### Selection of crystals of two elements by band gap

Among 12 crystals of two elements, one is sought whose band gap equals 3.021 eV to within 0.200 eV. Candidates are calculated in turn with r2SCAN+rVV10, using VASP 6.6.1. The crystal structures had previously been relaxed with HSE06+D3, and these calculations were made on the relaxed structures.

Known in advance for all candidates is the mean atomic mass, as listed here:

| candidate | structure | mean atomic mass (u) |
|---|---|---|
| CO2 | R-3c | 15 |
| H3C5 | P2_1/c | 8 |
| WS2 | P6_3/mmc | 83 |
| CF4 | C2/c | 18 |
| Se2C | Pa-3 | 57 |
| WSe2 | P6_3/mmc | 114 |
| Se2C | Pbcn | 57 |
| HgS | P3_221 | 116 |
| SnSe2 | CdI2 type | 92 |
| HfSe2 | R-3m | 112 |
| Se2C | P4_2/mnm | 57 |
| MoS2 | R3m | 53 |

Among crystals of two elements, a higher mean atomic mass has generally gone together with a smaller band gap in earlier results, and the search makes use of this. The first candidate is HfSe2, for which the band gap comes out as 0.711 eV. As the result falls short of the target, the next candidate should have a lower mean atomic mass. WS2, with 83 u, gives 1.214 eV. Since the value is too low, Se2C (Pa-3) is calculated next, its mean atomic mass (57 u) being lower. The result is 2.932 eV. Since this result is within the tolerance, the crystal in question is the one looked for.